**Ca2N (R-3m) and share of N replaced by C: a step-by-step search for a wanted lattice parameter a**

In this example we want to find the share of N replaced by C at which the lattice parameter a of Ca2N (R-3m) comes to 3.65 Å, within 0.01 Å. We answer this with calculations using PET-OMat-S in UPET 0.3.1. Only 0, 8.33, 14.29 and 25 % are available as settings for the runs, and any answer must be chosen from among them.

A first run at 8.33 % gives us 3.63 Å.

This is too low, but from a single run we cannot yet tell which way to go, so we make a second run at 14.29 %. It gives 3.65 Å. The result lies within the tolerance, which means the search is finished. Reaching 3.65 Å took two runs.